# Picking a crystal by its formation energy from among crystals of space group C2/m

I had 12 crystals of space group C2/m and wanted one with a formation energy of -0.98 eV/atom, give or take 0.08 eV/atom. Using r2SCAN in VASP, I calculated the formation energy for one candidate after another. Here is the mean nearest-neighbour distance of each candidate, as found in earlier calculations.

```
candidate  mean nearest-neighbour distance (Å)
Sc3GaN4                                 2.1735
Na6ZnSn2                                2.9626
Al3Cu3Ru4                               2.5109
Ge3SnO8                                 1.9032
HfSiSn2O8                               1.9016
SnPb5Te6                                3.2298
Ge3SnSe4                                2.7512
W2SiGeO8                                1.8368
SrZrAl8                                 2.7403
WMo3N4                                  2.1608
Ti2V2CN                                 2.0215
NaLi3C2O6                               1.5540
```

Among crystals of space group C2/m, earlier results suggest that a larger mean nearest-neighbour distance mostly goes with a higher formation energy. That gave me a way to choose. I began with W2SiGeO8 and got -2.13 eV/atom. The result is below the target, so I picked SrZrAl8, whose mean nearest-neighbour distance is larger at 2.7403 Å. It gives -0.15 eV/atom. Drawing a straight line through the last two results, I expect the target near a mean nearest-neighbour distance of 2.3616 Å. The closest candidate left is Al3Cu3Ru4, at 2.5109 Å, which gives -0.19 eV/atom. The result is above the target, so I picked Ti2V2CN, whose mean nearest-neighbour distance is smaller at 2.0215 Å. It gives -0.96 eV/atom. That meets the target of -0.98 eV/atom, so this crystal is the one.